Screening crystals that contain indium for a specified mean nearest-neighbour distance

Among 10 crystals that contain indium, one with a mean nearest-neighbour distance of 2.18 Å, within 0.02 Å, was to be found. Candidates were calculated one at a time with SevenNet-0 in SevenNet.

The following table lists the mean atomic mass of each candidate, as already known:

| candidate | mean atomic mass (u) |
|---|---|
| Al2InBSb3P (Amm2) | 72 |
| AlInAsP (R3m) | 62 |
| BaInH3 (cubic perovskite) | 51 |
| AlIn4Sb5 (I-4) | 110 |
| GaIn5As2N4 (P31m) | 71 |
| InBN2 (P3m1) | 38 |
| AlIn2SbP2 (I4mm) | 73 |
| La6ZnInC2 (P4/mmm) | 104 |
| AlGa2In3Sb6 (C222) | 103 |
| AlGa2InSb4 (Cm) | 96 |

In the search, use was made of earlier results for crystals that contain indium, which show that a larger mean nearest-neighbour distance is mostly found together with a higher mean atomic mass. First, AlGa2InSb4 was calculated, with a result of 2.72 Å. The result exceeded the target, and AlInAsP, whose mean atomic mass was 62 u, was chosen for its lower mean atomic mass. It gave 2.45 Å. Too high a result was obtained, and the next candidate, InBN2, was picked for its lower mean atomic mass of 38 u. Its result is 1.73 Å. A straight line through the last two results puts the target at a mean atomic mass of about 53 u. Of the candidates left, BaInH3 comes nearest (51 u), and it gave 2.33 Å. No crystal meeting the criteria was identified in four runs. A mean atomic mass in the range 38 u to 51 u is indicated by the results and by the rule used for the search, but no candidate that has not yet been tried lies in that range. The best result, 2.33 Å, was obtained for BaInH3.